The goal is a longitudinal speed of sound of 4.1 km/s, within 0.2 km/s, among 12 crystals that contain germanium. We calculate candidates one by one with PET-OMat-S in UPET 0.3.1. The known mean atomic mass of every candidate appears in the following table.

```
candidate,mean atomic mass (u)
Ni3Ge (Cu3Au type),62
Ge3As4 (P-43m),74
YV3Mn3Ge6 (P6mm),65
Tl2GeTe (I-42d),152
Ni4SiGeO8 (F-43m),33
PdIrGe2 (P2_1),111
FeNiGe2 (P6/mmm),65
NiPdIr2Ge4 (Pm),105
GePb3C2 (P6_3mc),120
Mo3Si4Ge2 (C2/m),61
Ni2Ru2SiGe (P3m1),70
HfSi3Ge2C2 (P3m1),54
```

We choose candidates using a trend from earlier results for crystals that contain germanium: where the mean atomic mass is higher, the longitudinal speed of sound is mostly lower. Our first calculation, for NiPdIr2Ge4, yields 4.5 km/s. This is too high, so we move to a crystal with a higher mean atomic mass: GePb3C2, with 120 u. It gives 3.1 km/s. Fitting a straight line to the last two results gives about 109 u for the mean atomic mass. The closest candidate left is PdIrGe2 (111 u), which yields 4.1 km/s. That makes this crystal the one we want, and we stop here.